Films that contain caesium: search by electron affinity

Among 9 films that contain caesium, a crystal is sought whose electron affinity is 4.24 eV ± 0.10 eV. Candidates are calculated one by one with revTPSS in VASP. Before the calculations reported here, each structure was relaxed using PBEsol.

For each candidate, the band gap is available from earlier calculations. The values are these:

| candidate | crystal structure | film | band gap (eV) |
|---|---|---|---|
| Cs2TiCl6(111) | Fm-3m | 17.6 Å | 2.46 |
| CsCl(110) | CsCl type | 8.6 Å | 4.66 |
| CsPbBr3(010) | Pnma | 9.1 Å | 3.43 |
| Cs3H3Br2F4(100) | – | 9 Å, Br at the surface | 4.52 |
| CsRbH2(11-20) | R-3m | 10.7 Å | 2.50 |
| CsHF2(100) | – | 9 Å, F at the surface | 6.67 |
| Cs2TeCl6(111) | Fm-3m | 18.1 Å | 2.77 |
| CsKSe(110) | half-Heusler | 11.3 Å | 1.99 |
| Cs2TiBr2Cl4(110) | Imm2 | 18.0 Å | 1.87 |

For films that contain caesium, earlier results indicate that the electron affinity is mostly smaller where the band gap is larger. The search uses this as a guide.

Starting with CsPbBr3(010), the calculated electron affinity is 2.50 eV.

The result falls short of the target. The next candidate has a smaller band gap: Cs2TiBr2Cl4(110) (1.87 eV), giving 4.29 eV.

This crystal is the one sought, and the search ends after two runs.